To find the strain along [11-20] under uniaxial stress that brings the transverse strain of NbWSeS3 (P3m1) to 0.32 % (within 0.04 %), I ran a series of PBE+D3(BJ) calculations in the unnamed code. The only settings I can do runs at are -2, -1, +1 and +2 %.

I started at −1 % and got 0.17 %. So far the value is too low. We know that a crystal that is stretched in one direction usually shrinks across it, so the next setting I tried was −2 %. It gave 0.33 %. That falls inside the tolerance, and the search took two runs in total. I'd expect exactly 0.32 % at around −1.94 %, interpolating between the runs.